# Matching a target formation energy within crystals of space group Cm that contain boron

Which of 10 crystals of space group Cm that contain boron has a formation energy of −0.2226 eV/atom within 0.0400 eV/atom? The formation energy is calculated with PBE in VASP, one candidate at a time. Each candidate's mean atomic mass, already known, is listed in the table.

| candidate | mean atomic mass (u) |
|---|---|
| Al3B5P4N4 | 19.7 |
| AlIn4BAs5P | 75.2 |
| In4BSb5 | 107.9 |
| InBN2 | 38.4 |
| Hf2Ti3B2C3 | 55.8 |
| Ga4B3P7 | 37.7 |
| Al3BN4 | 18.5 |
| In3BAs2P2 | 70.9 |
| Ni2PdRh11B6 | 71.0 |
| Y2GaBN4 | 39.3 |

The choice uses the trend found earlier for crystals of space group Cm that contain boron: a higher mean atomic mass mostly comes with a higher formation energy.

The search begins with InBN2, with a formation energy of 0.1040 eV/atom. Being too high, the result calls for a lower mean atomic mass. Al3B5P4N4, with 19.7 u, gives −0.3354 eV/atom. A higher mean atomic mass should raise the result, so Ga4B3P7 (37.7 u) is calculated next, giving −0.2509 eV/atom. It is thus the crystal sought, identified after three runs.